## Selecting among crystals of four elements by formation energy

This section looks for one among 12 crystals of four elements with a formation energy of -0.2357 eV/atom, within 0.0400 eV/atom. Candidates are calculated one at a time with r2SCAN in GPAW 26.7.0. The table lists each candidate with its mean atomic mass, which is already known.

```json
[
  {"candidate": "Sr3Hf3In2C2", "structure": "P-4m2", "mean atomic mass (u)": 105},
  {"candidate": "Sc2AlIn3N6", "structure": "C2/m", "mean atomic mass (u)": 45},
  {"candidate": "In8Sb6AsP", "structure": "Imm2", "mean atomic mass (u)": 110},
  {"candidate": "SnPb2TeSe2", "structure": "I4/mmm", "mean atomic mass (u)": 136},
  {"candidate": "LuScB2S6", "structure": "R-3", "mean atomic mass (u)": 43},
  {"candidate": "YScAlN3", "structure": "Cm", "mean atomic mass (u)": 34},
  {"candidate": "LaLuB4C4", "structure": "P4/m", "mean atomic mass (u)": 41},
  {"candidate": "VCuBr2F", "structure": "P2/m", "mean atomic mass (u)": 59},
  {"candidate": "Mg3TeSeS", "structure": "P3m1", "mean atomic mass (u)": 52},
  {"candidate": "CdAgAsS3", "structure": "Cc", "mean atomic mass (u)": 65},
  {"candidate": "ZnInBiTe", "structure": "R3m", "mean atomic mass (u)": 129},
  {"candidate": "Cd7Te3Se3S", "structure": "Cm", "mean atomic mass (u)": 103}
]
```

Earlier results for crystals of four elements show that those with a higher mean atomic mass mostly have a higher formation energy. This guides the choice.

First, CdAgAsS3 is calculated. The result is -0.3928 eV/atom. The result is too low. The next candidate is Cd7Te3Se3S, with a higher mean atomic mass of 103 u. It gives -0.5282 eV/atom. The result for Cd7Te3Se3S goes the wrong way. The mean atomic mass is therefore not the only factor. The search continues. With the result too low, the next choice is ZnInBiTe, which has a higher mean atomic mass (129 u). The calculation gives -0.2578 eV/atom. With -0.2578 eV/atom, ZnInBiTe meets the target of -0.2357 eV/atom. In total, three runs were needed.